A crystal with a target effective electron mass among crystals that contain sulfur

I wanted to find, among 12 crystals that contain sulfur, one with an effective electron mass of 0.15 mₑ give or take 0.01 mₑ. Each candidate was calculated in turn with r2SCAN+D3(BJ) in GPAW. Before these calculations, the geometries had already been relaxed with PBEsol.

From earlier calculations I already had the band gap of each candidate:

| candidate | structure | band gap (eV) |
|---|---|---|
| AlGaHgS4 | I-4 | 2.4 |
| Li2ZnSnS4 | I-42m | 2.3 |
| ZnCdSeS | P3m1 | 1.2 |
| Li8Te3S | Pm-3m | 2.8 |
| MgCd3S4 | P-4m2 | 2.0 |
| Li2S | antifluorite | 3.9 |
| Li8TeS3 | Pm-3m | 3.0 |
| CdS | wurtzite | 1.6 |
| BaS2 | I4/mmm | 1.5 |
| CdPbSeS | R3m | 0.9 |
| CdHgSeS | P3m1 | 0.3 |
| Cd3HgS4 | P-4m2 | 1.1 |

Among crystals that contain sulfur, a larger band gap has mostly gone with a larger effective electron mass in earlier results. I relied on that when picking candidates.

The first run, on Cd3HgS4, gives 0.12 mₑ.

The value is too low, so ZnCdSeS is tried next for its larger band gap of 1.2 eV. It gives 0.14 mₑ.

ZnCdSeS meets the target with 0.14 mₑ, after two runs.